The task is to find the biaxial strain in the (0001) plane at which Al4C3 (R-3m) has a phonon-limited electron mobility at 300 K normal to the strained plane of 198.03 cm²/(V s), to within 7.00 cm²/(V s). Calculations with PBEsol, run in Quantum ESPRESSO 7.5, are used for this. Mobilities combine HSE06 bands (VASP) with GGA electron–phonon couplings (Quantum ESPRESSO). For this question, the available settings are -1, -0.5, 0, +0.5 and +1 % only.

Starting at 0 %, the calculation gives 127.50 cm²/(V s).

The result falls short of the target, but from one run alone the direction of change is unknown. A second run at −0.5 % gives 162.58 cm²/(V s).

A straight line through the last two points puts the target near −1.01 %. We run at −1 %, the nearest available setting, and obtain 197.92 cm²/(V s).

This is within the tolerance, so the search ends.

The table below lists all runs described above, in the order in which they were made.

```
strain (%)  phonon-limited electron mobility at 300 K normal to the strained plane (cm²/(V s))
0                                                                                       127.50
−0.5                                                                                    162.58
−1                                                                                      197.92
```